The aim is to find the biaxial strain in the (001) plane that brings the strain normal to the plane of Na5I2Cl3 (C2/m) to 0.825 %, to within 0.080 %. Calculations use PET-OMAD-S in UPET. Only the settings -1, -0.5, +0.5 and +1 % are available for runs.

The first run, at +1 %, gives -0.706 %.

So far the result is too low. Given that a crystal that is stretched in a plane usually gets thinner across it, -0.5 % is the natural next step, and it gives 0.333 %.

Linearly, the last two runs point to about -1.21 %. Running at -1 %, the nearest available, yields 0.841 %.

This lies within the tolerance of the target, so the search ends after three runs.